Which of 14 crystals that contain tin reaches a density of 7.346 g/cm³ within 0.300 g/cm³? We answer this by calculating each candidate in turn with r2SCAN+D3(BJ)-ATM in the unnamed code.

The following table lists the mean atomic mass, known beforehand for every candidate.

| candidate | mean atomic mass (u) |
|---|---|
| Cu2ZnSnS4 (I-42m) | 54.93 |
| ZrSnTe4 (P2/m) | 120.06 |
| Ba2TiSnO6 (Fm-3m) | 53.72 |
| SnO2 (fluorite) | 50.24 |
| InAu2Sn (P-3m1) | 156.87 |
| AuSn (NiAs type) | 157.84 |
| SnO2 (P3_221) | 50.24 |
| InAu2Sn (P-6m2) | 156.87 |
| SrSnO3 (Pnma) | 50.87 |
| CeSnO4 (P4/nmm) | 53.80 |
| CeSnO4 (P4/mmm) | 53.80 |
| Si2SnO6 (C2) | 30.10 |
| VSnS4 (P-3m1) | 49.65 |
| TiSnO4 (I4_1md) | 38.43 |

Among crystals that contain tin, a higher mean atomic mass mostly goes with a higher density, according to earlier results. The search uses this to pick the next candidate. The first candidate is InAu2Sn (P-3m1), and its density comes out as 11.711 g/cm³. Since the value lies above the target, we choose a lower mean atomic mass and calculate CeSnO4 (P4/nmm) (53.80 u), which gives 7.377 g/cm³. With this result the search finds its crystal and stops after two runs.